Tuning the minimum direct gap of Si3N4 (P6_3/m) by pressure

For Si3N4 (P6_3/m), the pressure is varied until the minimum direct gap is within 0.01 eV of 6.16 eV. The runs use HSE06@PBE in GPAW 26.7.0. Before the present calculations, each structure was relaxed with PBEsol. Results can be obtained for 0, 3, 6 and 9 GPa, and for no setting in between or beyond.

A first run at 0 GPa yields 6.03 eV. Starting from an extreme setting gave a value that is too low. That leaves settings on one side only, and the next run, with 3 GPa, gives 6.08 eV. Fitting a straight line to the last two results puts the target near 7.8 GPa. The run is made at 9 GPa, the nearest available setting, giving 6.16 eV. With this result the target of 6.16 eV is met within the tolerance, after three runs in total.